Find one of 8 crystals of space group Cmmm whose maximum zone-centre phonon frequency without LO shift is 762 cm⁻¹, within 10 cm⁻¹. You compute the candidates one after another using LDA in the unnamed code. The following table shows, for each candidate, the bulk modulus that earlier calculations report.

```
candidate	bulk modulus (GPa)
Al2CoCu	145.15
TiIrO4	281.23
WMoO4	318.36
Al3Fe5	227.47
ZrNb3O8	253.91
WMoSi4	232.83
TiTaSi2	170.12
TiWO4	275.46
```

Earlier results for crystals of space group Cmmm show that a higher bulk modulus mostly goes with a higher maximum zone-centre phonon frequency without LO shift. We use this to choose the next candidate.

WMoSi4 comes first, with a maximum zone-centre phonon frequency without LO shift of 448 cm⁻¹.

The value is too low. Next is WMoO4, whose bulk modulus of 318.36 GPa is higher, and the result is 759 cm⁻¹.

The value is close enough to 762 cm⁻¹, so this crystal is the answer.